This brief records a search for the strain along [0001] under uniaxial stress that brings the density of Zr3CrN4 (R-3m) to 6.98 g/cm³, to within 0.01 g/cm³, using MACE-MPA-0 as implemented in MACE 0.3.16. Only the settings 0, +1.5, +3 and +4.5 % are accessible to the calculations.

A first calculation is made at +4.5 %, with the result 6.87 g/cm³.

At this stage the result is too low. It is known that stretching a crystal usually lowers its density. The search therefore moves to +1.5 %, where the value is 6.97 g/cm³. This lies within the tolerance, and the search ends here.